### Target minimum direct gap among crystals that contain aluminium

The question is which of 10 crystals that contain aluminium has a minimum direct gap of 0.939 eV, within 0.100 eV. The minimum direct gap is calculated for one candidate at a time with HSE06 in VASP. The crystal structures had been relaxed with PBEsol before these calculations. The table below gives the known mean atomic mass of every candidate.

\begin{tabular}{lrr}
\hline
candidate & structure & mean atomic mass (u) \\
\hline
NbAlO4 & P2\_1 & 30.6 \\
CaAlSiH & P3m1 & 24.0 \\
AlInO3 & R3c & 38.0 \\
YScAlN3 & C2/m & 33.8 \\
Zn2Al2O5 & P6\_3/mmc & 29.4 \\
AlGa5Sb6 & P3m1 & 92.2 \\
Al2SbAs & Pmn2\_1 & 62.7 \\
HfAlAu & half-Heusler & 134.1 \\
Al5BiSb4 & R3m & 83.1 \\
Al2AsP & R3m & 40.0 \\
\hline
\end{tabular}

For crystals that contain aluminium, earlier results indicate that the minimum direct gap is mostly smaller when the mean atomic mass is higher. This trend was applied when selecting candidates.

The search is started with Al5BiSb4. Its minimum direct gap is found to be 1.590 eV.

Since the value is too high, a higher mean atomic mass is looked for. AlGa5Sb6 (92.2 u) is chosen and gives 0.873 eV.

The target of 0.939 eV is met within the tolerance, so this crystal is the one that was looked for.